Using SevenNet 0.13.0 with SevenNet-l3i5+D3(BJ), we determine the biaxial strain in the (0001) plane at which the density of SnS2 (CdI2 type) comes to 4.44 g/cm³, allowing a tolerance of 0.01 g/cm³. Runs are limited to -2, -1, 0, +1 and +2 %, and no intermediate settings are available.

The initial calculation at +2 % yields 4.40 g/cm³. So far the value is too low. It is known that stretching a crystal usually lowers its density. The search therefore moves to +1 %, which gives 4.44 g/cm³. This lies within the tolerance, and the search is complete after two runs in total.